To find at which biaxial strain in the (010) plane the in-plane stress of Si7GeSn2 (Cm) comes to 1.500 GPa, within 0.300 GPa, we ran calculations with GFN1-xTB in tblite. Only the settings -2, -1, +1 and +2 % can be used for the calculations.

We start at -1 %, which gives -1.478 GPa. With the result too low, the choice of the next setting follows from the fact that more stretching needs more tensile stress. Running +2 % gives 2.708 GPa. Drawing a straight line through the last two results gives about +1.1 % for the target. The closest setting that can be run is +1 %. It gives 1.395 GPa. This meets the tolerance, and no further runs are needed.